## Electron affinity of SnSe (Pnma) as a function of number of layers

Sought: the number of layers that gives SnSe (Pnma) an electron affinity of 3.866 eV, within 0.020 eV. All runs were made with rev-vdW-DF2 in VASP. No settings other than 1, 2, 3 and 4 layers were considered in the calculations.

The search is started at 3 layers, where 3.799 eV is obtained. The result lies below the target. To find the direction, a second run is performed at 2 layers, which yields 3.736 eV. The direction of the last step proved wrong, and the setting is changed to 4 layers, on the other side. This gives 3.873 eV. The deviation from the target is within the tolerance. The search was therefore closed.